I looked for the thickness of a film with (10-10) faces that brings the mean nearest-neighbour distance of SrNiO3 (P6_3mc) to 1.998 Å, within 0.001 Å, using PBEsol in the unnamed plane-wave code. Only 4.6, 9.3, 13.9 and 18.5 Å are available as settings for the runs, so intermediate values can't be checked directly.

The first run, at 4.6 Å, gives 1.990 Å. Since the first run used an extreme setting and its value was too low, the search can only move one way from there. The next run, with 9.3 Å, gave 1.994 Å. Still not there, though the change went the right way. The next run, at 13.9 Å, gives 1.998 Å. That's within the tolerance, so the search is done.

The table below gathers every run from the steps above, in chronological order.

```
thickness (Å),mean nearest-neighbour distance (Å)
4.6,1.990
9.3,1.994
13.9,1.998
```